# Screening of crystals that contain phosphorus for a target effective hole mass

Which of 11 crystals that contain phosphorus has an effective hole mass of 2.175 mₑ, to within 0.040 mₑ, is determined by calculating one candidate after another with PBEsol in VASP. The following table lists the band gap of the candidates as determined in earlier calculations.

\begin{tabular}{lr}
\hline
candidate & band gap (eV) \\
\hline
NaP2HO6 (R32) & 1.880 \\
K6NbPSe8 (R3) & 1.847 \\
Al4SbAs2P (Cm) & 0.779 \\
Al4GaAs4P (I-4) & 1.335 \\
Ca12Bi2Sb3PO3 (Fmm2) & 0.843 \\
NaLi2P (Heusler) & 1.351 \\
Al5GaAsPN4 (P3) & 0.550 \\
B5As2P3 (C2) & 1.071 \\
Al7GaP8 (Pm) & 1.646 \\
Ca3PN (Pm-3m) & 0.698 \\
B3AsP2 (Cmc2\_1) & 0.882 \\
\hline
\end{tabular}

In earlier results for crystals that contain phosphorus, the band gap and the effective hole mass mostly increase together. This relation, limited to crystals that contain phosphorus, served as a guide in the search. The calculation for K6NbPSe8, chosen as the first candidate, gives 1.198 mₑ. Since the value is too low, the search moves to a larger band gap. For NaP2HO6, with 1.880 eV, 2.190 mₑ is obtained. As this value lies within the tolerance of the target, the search among the crystals was concluded with this candidate.